**Screening films that contain bismuth by ionisation energy**

We searched 11 films that contain bismuth for an ionisation energy of 7.153 eV within 0.100 eV, running PBE in Quantum ESPRESSO on one candidate at a time. From earlier calculations, the candidates had the following values of mean nearest-neighbour distance:

```
candidate          crystal structure                     film  mean nearest-neighbour distance (Å)
CsRb2Bi(0001)                      –  12 Å, Cs at the surface                               3.8709
Li3Bi(0001)                        –   8 Å, Li at the surface                               2.7284
CaZrBi2(11-20)                  R-3m                    8.6 Å                               2.9863
LiBiO3(11-20)                   R-3c                    8.2 Å                               1.9731
AlInBi2(11-20)                  R-3m                    4.3 Å                               2.8308
Ga2BiP(11-20)                    R3m                    4.2 Å                               2.4352
In6BiSb3P2(11-20)                  –    7 Å, P at the surface                               2.7477
In2BiSb(11-20)                   R3m                    9.5 Å                               2.8912
BiS2(001)                       C2/m                    4.4 Å                               2.4051
ZnHgBiBr(11-20)                 P3m1                    9.4 Å                               2.6930
GaBiO3(001)                     C2/m                   13.8 Å                               2.0495
```

Earlier results for films that contain bismuth showed that those with a larger mean nearest-neighbour distance mostly had a lower ionisation energy, and this guided the choice. We started with Li3Bi(0001), which gave 3.080 eV. To bring the value up, we picked LiBiO3(11-20), with a smaller mean nearest-neighbour distance of 1.9731 Å, and obtained 7.203 eV. It met the target of 7.153 eV, so no further crystals were examined.